**Which strain along [001] under uniaxial stress gives the wanted band gap for WBi2O6 (Aea2)**

The band gap of WBi2O6 (Aea2) should come to 2.02 eV, within 0.01 eV. The question is which strain along [001] under uniaxial stress achieves this. Runs with PBEsol in Quantum ESPRESSO are used to find out. The search is limited to -1.6, -0.8, 0, +0.8 and +1.6 %. Runs cannot be made at any other setting.

The opening run uses 0 %. It yields 1.96 eV.

The result lies below the target. A second setting is needed to see the trend. At −0.8 %, the value is 1.90 eV.

A straight line through the last two runs reaches the target at about +0.80 %. The nearest available setting is +0.8 %. It gives 2.02 eV.

This is within the tolerance. The search ends.